Finding the strain along [11-20] under uniaxial stress that gives SiGe (wurtzite) a set mean nearest-neighbour distance

GPAW calculations with PBEsol guide the search. The target is a mean nearest-neighbour distance of 2.3905 Å for SiGe (wurtzite), within 0.0010 Å. We vary the strain along [11-20] under uniaxial stress. We can run the calculation only at -2.4, -1.2, 0, +1.2 and +2.4 %.

We start at +1.2 %. The result is 2.4021 Å.

Our current result is too high. Because stretching a crystal usually moves its atoms apart, we choose -1.2 % next. That run gives 2.3908 Å. This is close enough. We end the search here.